**Finding the share of As replaced by P that gives ZnGeAs2 (I-42d) a chosen formation energy**

The formation energy of ZnGeAs2 (I-42d) is to be brought to -0.261 eV/atom, within 0.003 eV/atom, by a suitable choice of share of As replaced by P. The calculations use r2SCAN in GPAW 26.7.0. Only the settings 0, 25, 50, 75 and 100 % are available for runs.

At 100 %, the first run yields -0.298 eV/atom. The search began at the edge of the available settings, where the result came out too low. This leaves one direction open, and the run with 75 % gives -0.280 eV/atom. A linear estimate from the last two results places the target near 49 %, so the next run is at 50 %, the closest setting. It gives -0.262 eV/atom. Since this falls within the tolerance, the search is complete after three runs.